Finding the biaxial strain in the (100) plane that gives BaCl2 (Pnma) a chosen maximum zone-centre phonon frequency without LO shift

Using PBEsol in VASP 6.6.1, we search for the biaxial strain in the (100) plane at which the maximum zone-centre phonon frequency without LO shift of BaCl2 (Pnma) equals 213 cm⁻¹, give or take 1 cm⁻¹. Calculations are available only at -2.25, -1.5, -0.75 and 0 %, so the answer has to be one of these settings.

We begin at 0 % and obtain 205 cm⁻¹. Too low at the outermost setting: the remaining candidates all lie on one side. Moving to -1.5 %, we obtain 212 cm⁻¹. The result is therefore acceptable and no further runs are needed.